The question here is which of 12 crystals of four elements has a volume per atom of 15.491 Å³, within 0.500 Å³. The volume per atom is calculated for one candidate at a time with PBEsol in VASP.

Already known for all candidates, the mean atomic mass is collected in the table below.

```
candidate    structure  mean atomic mass (u)
Sc2GaInN4           Cm                  41.3
Mg2HfTiO6           R3                  37.1
NiCu3Ag2Sn2       Amm2                  87.8
LaInRh2Pb         I4mm                 133.3
ZrHfTi3N5         Imm2                  48.3
Li4InAgGe2        R-3m                  49.5
SrFeAgO3          P2/m                  49.9
AlGaTeS2          P4_3                  57.7
ZrHfGeSe6         P3m1                  90.7
NbWSi2Ge2           Cm                  79.7
YTaSi2O8         I-4m2                  37.8
Co2NiPt5Si8         Cm                  86.0
```

Among crystals of four elements, a higher mean atomic mass has mostly gone with a larger volume per atom in earlier results, and the choice of candidates follows this. For Co2NiPt5Si8, the first candidate, the volume per atom comes out as 13.585 Å³. With the value too low, ZrHfGeSe6 follows, having a higher mean atomic mass of 90.7 u. It gives 21.413 Å³. Next comes NiCu3Ag2Sn2, chosen for its lower mean atomic mass of 87.8 u because the last result was too high, and it yields 15.116 Å³. Here the tolerance is met, and this crystal is the one that was looked for.